# Searching among films that contain indium for a crystal with a prescribed surface energy

In this protocol the surface energy of 11 films that contain indium is calculated one crystal after the other with SevenNet-l3i5 in SevenNet until one of them reaches 0.573 J/m² within 0.020 J/m².

The following table lists the mean nearest-neighbour distance of each candidate, as known from earlier calculations.

| candidate | crystal structure | film | mean nearest-neighbour distance (Å) |
|---|---|---|---|
| InAs(110) | zinc blende | 19.6 Å | 2.6722 |
| InSb(110) | zinc blende | 11.7 Å | 2.8649 |
| GaIn2As2N(100) | I-4m2 | 4.0 Å | 2.2629 |
| In3AsP2(11-20) | P3m1 | 8.4 Å | 2.5853 |
| Li3In(110) | Fm-3m | 4.7 Å | 2.8186 |
| In2CO(11-20) | P3m1 | 3.7 Å | 2.1033 |
| InCuSe2(110) | I-42d | 6.2 Å | 2.4282 |
| Ga2InAsP2(010) | Cm | 8.0 Å | 2.4058 |
| AlGaIn2P4(010) | Cm | 8.1 Å | 2.4097 |
| Al2GaInN4(100) | I-4 | 9.2 Å | 1.8833 |
| In2PN(110) | Pmc2_1 | 16.6 Å | 2.2531 |

Earlier results for films that contain indium show that those with a larger mean nearest-neighbour distance mostly have a lower surface energy, and this guides the choice of the next candidate.

The calculation for InCuSe2(110), the first candidate, yields 0.293 J/m². Because the last result is too low, we move to GaIn2As2N(100), whose mean nearest-neighbour distance of 2.2629 Å is smaller. The calculation yields 0.420 J/m². From the last two results on a straight line, the target lies at about 2.0638 Å in mean nearest-neighbour distance. The run on In2CO(11-20) (2.1033 Å) gives 0.810 J/m². By a straight line through the last two results, the target lies near a mean nearest-neighbour distance of 2.2003 Å. In2PN(110) comes closest among the rest (2.2531 Å) and gives 0.560 J/m². With this value inside the tolerance, the crystal sought has been found, and the search ends after four runs.